For TaWMo (P3m1), the share of W replaced by Co was sought at which the mean nearest-neighbour distance equals 2.671 Å to within 0.005 Å, using MACE 0.3.16 with MACE-MPA-0. No settings other than 0, 33.3, 66.7 and 100 % are accessible in the calculations.

An initial calculation at 33.3 % resulted in 2.726 Å. A value above the target was obtained, and one run alone gives no direction, so 66.7 % was tried next, with the result 2.669 Å.

This lies within the tolerance, and the search was completed. An exact value of 2.671 Å would be expected at approximately 65.5 %, by interpolation between the runs.